# Volume per atom of ZnNi (P4/mmm) as a function of biaxial strain in the (001) plane

At what biaxial strain in the (001) plane does the volume per atom of ZnNi (P4/mmm) come to 11.99 Å³, within 0.01 Å³? Calculations with PBE in CP2K 2026.2 answer this. Results are available solely for -2.4, -1.6, -0.8 and 0 %.

The first run, at 0 %, gives 12.13 Å³. The result is too high, and because stretching a crystal usually gives it more volume, the correction points toward −1.6 %. The run there gives 12.04 Å³. A linear estimate places the target at about −2.49 %. The run at the nearest setting, −2.4 %, yields 11.98 Å³. As this lies within the tolerance, no further runs are needed. The search took three runs.